This search covers 10 antimony-doped crystals that contain silicon. The goal is a change in volume per atom of 2.28 %, within 0.20 %. Each candidate is calculated in turn with PBEsol in VASP. For reference, the table gives the distance to the site's neighbours of all candidates. The numbers are from earlier calculations.

| candidate | crystal structure | defect | mean distance to neighbours (Å) |
|---|---|---|---|
| ZnSiAs2 | I-42d | Sb-doped, cell of 32 atoms | 2.671 |
| Ga2CuSiN4 | P-6m2 | Sb-doped, cell of 32 atoms | 2.059 |
| CoNi3Si8 | I4/mmm | Sb-doped, cell of 24 atoms | 2.441 |
| Mg2SiSnO6 | R3 | Sb-doped, cell of 40 atoms | 2.087 |
| Si11Sn | P-4m2 | Sb-doped, cell of 48 atoms | 2.576 |
| TaSi2 | P6_422 | Sb-doped, cell of 27 atoms | 2.913 |
| Si3Ge2SnN8 | Pm | Sb-doped, cell of 28 atoms | 2.062 |
| SiO2 | C2/c | Sb-doped, cell of 24 atoms | 1.983 |
| Si11Ge5 | Pm | Sb-doped, cell of 32 atoms | 2.585 |
| Si3GeO8 | P-4 | Sb-doped, cell of 24 atoms | 1.990 |

Earlier results for antimony-doped crystals that contain silicon show a trend. Those with a larger distance to the site's neighbours mostly have a smaller change in volume per atom. This trend guides the choice of candidates.

Candidate one is Sb-doped Ga2CuSiN4. Its calculated change in volume per atom is 3.36 %. This lies above the target. Next is Sb-doped Mg2SiSnO6, whose distance to the site's neighbours is larger, at 2.087 Å. Its result is 4.72 %. This goes against the rule of thumb. Sb-doped Mg2SiSnO6 moved the result away from the target. Factors other than the distance to the site's neighbours play a part. Because the last result was too high, Sb-doped CoNi3Si8, with a larger distance to the site's neighbours of 2.441 Å, was calculated next and gave 4.46 %. The last result is too high. A larger distance to the site's neighbours should help, so Sb-doped TaSi2 (2.913 Å) is calculated. It gives 2.34 %. The search is complete after four runs. This crystal meets the target.